Finding the pressure that gives MgCdSn2O6 (R3) a target band gap

Problem: find the pressure for which the band gap of MgCdSn2O6 (R3) is 1.80 eV, within 0.01 eV. Method: calculations with PBE, carried out in Quantum ESPRESSO 7.5. Keep in mind that the crystal can be computed at 0, 3, 6 and 9 GPa only.

At 9 GPa, the first calculation gives 1.88 eV. Next comes 3 GPa, which gives 1.71 eV. It is chosen because the first run, made at the extreme setting, gave a value that was too high, so only settings on the opposite side are left to try. A linear estimate based on the last two runs gives about 6.2 GPa. Running at the nearest setting, 6 GPa, yields 1.80 eV. This meets the target of 1.80 eV within the tolerance, and the search ends.